This section searches 8 crystals that contain aluminium for a volume per atom of 10.18 Å³, within 0.40 Å³. Calculations are done individually with UPET 0.3.1, using PET-OMat-S. Candidates and their known mean atomic masses:

```
candidate     structure  mean atomic mass (u)
Ti2Al9W          P4/mmm                  43.5
Al2GaH9           P-3m1                  11.1
AlCuO2         P6_3/mmc                  30.6
AlGa4InAs6         P3m1                  72.5
LuAl2       cubic Laves                  76.3
Mn2ZnAl          P4/mmm                  50.6
Zr3AlC2        P6_3/mmc                  54.1
AlInAsN            Pmm2                  57.7
```

Among crystals that contain aluminium, a higher mean atomic mass has mostly been found together with a larger volume per atom in earlier results. This trend is used to select candidates.

Starting with AlGa4InAs6, the result is 24.72 Å³.

Above target. Next is Al2GaH9, with a lower mean atomic mass (11.1 u). Result: 10.32 Å³.

With this result the target of 10.18 Å³ is met. This is the crystal sought.